The goal is a strain normal to the plane of 0.466 %, within 0.090 %, for ZrHClO (Pmm2). The setting to adjust is the biaxial strain in the (001) plane, and each run uses PBE in VASP. For this exercise, the available settings are limited to -1.6, -0.8, +0.8 and +1.6 %.

We start at +0.8 % and obtain −0.420 %. So far the result is too low, and it is known that a crystal that is stretched in a plane usually gets thinner across it. The search therefore continues with −1.6 % and obtains 1.026 %. A straight line through the last two runs reaches the target at about −0.67 %. The nearest available setting is −0.8 %, which gives 0.435 %. Since this is within the tolerance, no further runs are needed. In total the search took three runs.